Adjusting biaxial strain in the (10-10) plane to reach a target volume per atom in MgCdSe2 (R3m)

For MgCdSe2 (R3m), the biaxial strain in the (10-10) plane is varied until the volume per atom comes to 29.111 Å³ within 0.030 Å³, with each run calculated by RPBE in VASP 6.6.1. The available settings are -1, -0.5, 0, +0.5 and +1 %, and runs at settings in between are not possible.

Starting at 0 %, the calculation gives 29.418 Å³. At present the value is too high. Physics tells us that stretching a crystal usually gives it more volume, so −0.5 % comes next. Its result is 29.259 Å³. The linear estimate through the last two points is about −0.97 %. At −1 %, the nearest setting available, the result is 29.101 Å³. That is close enough to 29.111 Å³, and the search stops after three runs.